**Finding the pressure that gives MgZrTiO5 (Cmc2_1) a desired maximum zone-centre phonon frequency without LO shift**

The question addressed here is at which pressure the maximum zone-centre phonon frequency without LO shift of MgZrTiO5 (Cmc2_1) reaches 762 cm⁻¹, within 2 cm⁻¹, and it is answered by PBEsol calculations in the unnamed plane-wave code. Calculations are available only at 0, 2, 4 and 8 GPa, so the answer can be given only in terms of these settings.

The first setting tried is 0 GPa, which gives 742 cm⁻¹.

With the first run at one end of the range producing a value that was too low, only settings lying on one side were left to examine. Of these, 4 GPa came next, and the result was 762 cm⁻¹. The result is thus within the tolerance, which concludes the search after two runs.